A target maximum zone-centre phonon frequency without LO shift among crystals of space group I-42m

The target is a maximum zone-centre phonon frequency without LO shift of 258.03 cm⁻¹, with a tolerance of 20.00 cm⁻¹. There are 8 crystals of space group I-42m to choose from. Each maximum zone-centre phonon frequency without LO shift comes from a PET-OMat-S calculation in UPET 0.3.1.

The mean atomic masses of all candidates are known in advance. They are shown below.

| candidate | mean atomic mass (u) |
|---|---|
| Zr2HfNbO8 | 48.49 |
| Ga2FeSe4 | 73.03 |
| Rb3VSe4 | 77.90 |
| NaGa2CuTe4 | 92.05 |
| NaLaHf2O6 | 61.49 |
| BeAl2SiAs4 | 48.84 |
| BeAl2SiP4 | 26.87 |
| BeAl2SiN4 | 18.39 |

Candidates are chosen with one trend in mind. In earlier results for crystals of space group I-42m, those with a higher mean atomic mass mostly show a lower maximum zone-centre phonon frequency without LO shift.

1. Candidate one is NaGa2CuTe4. Its calculated maximum zone-centre phonon frequency without LO shift is 205.39 cm⁻¹.
2. The result is below the target. The next candidate should have a lower mean atomic mass. That is Ga2FeSe4, at 73.03 u, which gives 247.29 cm⁻¹.

The search is complete after two runs. This crystal meets the target.